This search aimed to find, among 12 crystals of three elements, one whose density came within 0.300 g/cm³ of 10.150 g/cm³. Each candidate was calculated in turn with LDA using VASP 6.6.1. The following table lists the known mean atomic mass of each candidate.

| candidate | mean atomic mass (u) |
|---|---|
| TaNbN2 (P2/m) | 75 |
| ZrHf2Al (Pmm2) | 119 |
| Sr2ZrO4 (I4/mmm) | 47 |
| V6CN2 (P-31m) | 38 |
| GaAlN2 (R3m) | 31 |
| Sc2GaP3 (P-6m2) | 42 |
| Pt4Si3Ge (R3m) | 117 |
| ZrTiSe4 (P-3m1) | 76 |
| GaInAs2 (P3m1) | 84 |
| CaClF (P4/nmm) | 32 |
| Ti2VB6 (R-3m) | 24 |
| CuAuSn2 (P-3m1) | 124 |

Earlier results for crystals of three elements showed that those with a higher mean atomic mass mostly had a higher density, and this guided the choice of candidates.

First, GaAlN2 was calculated, with a result of 4.842 g/cm³. This was too low, so a crystal with a higher mean atomic mass was tried next: GaInAs2, with a mean atomic mass of 84 u. It gave 5.606 g/cm³. The result was too low. A candidate with a higher mean atomic mass was therefore chosen, CuAuSn2 at 124 u, and it gave 10.445 g/cm³. This was the crystal that had been sought, and the search ended there.